Finding the pressure that gives Si6GeC7 (R3m) a chosen change in volume per atom

The aim is to find the pressure at which Si6GeC7 (R3m) has a change in volume per atom of -1.5 %, to within 0.2 %. Each trial setting is calculated with rev-vdW-DF2 using VASP. Runs are available at 1.5, 3, 4.5 and 6 GPa and at no other settings.

The first run, at 3 GPa, gives -2.8 %. The result is too low, but a single run says nothing about which way to go. A second run at 4.5 GPa gives -3.9 %. A straight line through the last two runs reaches the target at about 1.2 GPa. The nearest available setting is 1.5 GPa, which gives -1.5 %. So 1.5 GPa is the setting we were looking for. It gives -1.5 %, close enough to -1.5 %.